Using PBEsol in VASP 6.6.1, we looked for the biaxial strain in the (100) plane at which the density of Cd4TeSe3 (Cm) comes to 5.766 g/cm³, allowing a deviation of 0.010 g/cm³. The available runs are restricted to -1.2, 0, +1.2 and +2.4 %, and intermediate settings were not computed.

The search began at 0 %, where the value is 5.694 g/cm³. It is known that stretching a crystal usually lowers its density. As the value so far is too low, the search turned to -1.2 %, where the result was 5.772 g/cm³.

This lies within the tolerance around the target of 5.766 g/cm³, so the search ends after two runs. To reach exactly 5.766 g/cm³, the interpolated setting would be about -1.11 %.